Calculations with PBEsol in Quantum ESPRESSO determine the share of Y replaced by In at which the density of YCuO2 (R-3m) comes to 5.10 g/cm³, within 0.07 g/cm³. Runs are available only at 0, 33.3, 66.7 and 100 %.

The run at 33.3 % comes first and gives 5.49 g/cm³. With the result too high and only one run so far, a second is made at 100 %: 6.44 g/cm³. A linear estimate from the last two results puts the target near 6 %. The closest setting is 0 %, which gives 5.09 g/cm³. This lies within the tolerance of the target, so the search ends.